Determination of the pressure at which GeO2 (rutile) attains a given mean nearest-neighbour distance

Calculations with TPSS in VASP 6.6.1 are used to determine the pressure at which the mean nearest-neighbour distance of GeO2 (rutile) equals 1.8888 Å, within 0.0010 Å. It is assumed that runs are possible at 0, 3, 6, 9 and 12 GPa and at no other settings.

At 0 GPa, the calculation yields 1.9080 Å. The next setting is fixed by the observation that pressure usually brings the atoms closer together. As the present value is too high, the run is made at 3 GPa. It gives 1.9030 Å. The linear estimate from the last two runs is about 11.5 GPa. Since 12 GPa is the nearest available setting, it is chosen, and it gives 1.8889 Å. This is within the tolerance, and the search is ended.